## A search over the biaxial strain in the (10-10) plane for a target in-plane stress of CdS (wurtzite)

We seek the biaxial strain in the (10-10) plane at which CdS (wurtzite) has an in-plane stress of -2.244 GPa. A deviation of 0.300 GPa is accepted. The in-plane stress is calculated with Stillinger-Weber, using LAMMPS. The choice of setting is limited. A run can be made at -2, -1, +1 and +2 % only.

We begin at +2 %. The result is 2.522 GPa. So far the result is too high. It is known that more stretching needs more tensile stress. The search therefore moves to -1 %. The value there is -1.370 GPa. A linear estimate from the last two results points to about -1.7 %. We take the closest setting, -2 %, and obtain -2.825 GPa. The settings -2 % and -1 % are neighbours, and the target of -2.244 GPa lies between their results. Neither result is within the tolerance. The closest is -2 %, with -2.825 GPa. A straight line between the two results reaches the target at about -1.6 %.

The following table summarises the runs. The order is that in which they were carried out.

| strain (%) | in-plane stress (GPa) |
|---|---|
| 2 | 2.522 |
| -1 | -1.370 |
| -2 | -2.825 |